The aim of this part of the work was to locate the pressure for which the volume per atom of Hf4Mo2BN (P-3m1) equals 16.03 Å³ within a tolerance of 0.06 Å³. The calculations were carried out with PBE in VASP 6.6.1. Since runs are possible only at 0, 4, 8 and 16 GPa, the answer is restricted to these values.

An initial calculation at 4 GPa yields 15.70 Å³. It is known that pressure lowers the volume per atom. As the current result was too low, this pointed to 0 GPa as the next setting, and the run there gave 16.05 Å³. This value lies within the tolerance, so the search was complete after two runs.